Problem: find the biaxial strain in the (001) plane for which the calculated volume per atom of TiO2 (C2/m) lies within 0.040 Å³ of 11.714 Å³. Method: LDA, in CP2K. Only the following settings are available for runs: -3, -1.5, 0, +1.5 and +3 %.

The first run, at 0 %, gives 11.514 Å³. Because stretching a crystal usually gives it more volume, a result that is too low points toward +1.5 %. Running at +1.5 %, we obtain 11.737 Å³. Since this is within the tolerance, the search is finished after two runs.